# Biaxial strain in the (0001) plane required for a specified volume per atom in CoTe (NiAs type)

At which biaxial strain in the (0001) plane does the volume per atom of CoTe (NiAs type) come to 18.09 Å³, within 0.04 Å³? Calculations with MACE-MPA-0 in MACE answer this. Only the settings -1.5, -0.75, 0, +0.75 and +1.5 % can be run.

A first calculation at -1.5 % returns 17.30 Å³. Stretching a crystal usually gives it more volume. With the value too low, this points to -0.75 % as the next setting. Result: 17.49 Å³. A straight line through the last two runs reaches the target at about +1.62 %. The nearest available setting is +1.5 %, which gives 18.08 Å³. The result meets the target of 18.09 Å³ within tolerance. The search ends after three runs.